## Selecting a crystal from the films with (11-20) faces by its ionisation energy

To find a crystal among 13 films with (11-20) faces with an ionisation energy of 10.0 eV (within 0.1 eV), candidates were calculated one after another at the LDA level using GPAW. All calculations were carried out on structures that had been relaxed beforehand using r2SCAN. Table entries below give the band gap of each candidate as known from earlier calculations.

| candidate | crystal structure | film | band gap (eV) |
|---|---|---|---|
| MgCd2Te2Se(11-20) | P3m1 | 8.9 Å | 1.60 |
| Si2Ge(11-20) | P3m1 | 7.8 Å, H-capped | 1.23 |
| Ca2PI(11-20) | R-3m | 17.2 Å | 1.34 |
| AlSb(11-20) | wurtzite | 13.0 Å | 1.05 |
| BaSrO2(11-20) | P-6m2 | 9.1 Å | 1.02 |
| Si5Sn(11-20) | P3m1 | 7.9 Å, H-capped | 1.09 |
| Zn2TeSe(11-20) | P3m1 | 6.3 Å | 2.05 |
| GaInF6(11-20) | R-3 | 12.9 Å | 3.10 |
| Ga3AlAs4(11-20) | P3m1 | 6.0 Å | 0.89 |
| MgBeSe2(11-20) | P3m1 | 11.6 Å | 2.78 |
| MgZn2Te3(11-20) | P3m1 | 4.4 Å | 2.44 |
| AlGa2Sb3(11-20) | P3m1 | 4.4 Å | 1.14 |
| Si3Ge4C(11-20) | P3m1 | 3.7 Å | 0.72 |

The choice among the candidates is guided by earlier results for films with (11-20) faces, in which a larger band gap mostly came with a higher ionisation energy.

Calculated first, Ga3AlAs4(11-20) has an ionisation energy of 5.5 eV.

As the result is too low, GaInF6(11-20) was taken next because of its larger band gap, 3.10 eV, and it gives 10.0 eV.

This crystal is therefore the one that was looked for, and the search ends after two runs.